The question here is at which biaxial strain in the (0001) plane the band gap of ScInO3 (R32) reaches 2.470 eV, within 0.020 eV. It is answered with PBEsol calculations in Quantum ESPRESSO. Calculations for this entry are available only at 0, +1, +2 and +3 %.

The opening run is made at 0 % and comes out at 2.894 eV. Too high at the extreme setting, so the next run moves inward. At +2 % the result is 2.618 eV. Taking a straight line through the previous two runs, the target falls at about +3.1 %, and the closest setting that can be used, +3 %, produces 2.465 eV. The value is close enough to the target of 2.470 eV, which ends the search after three runs.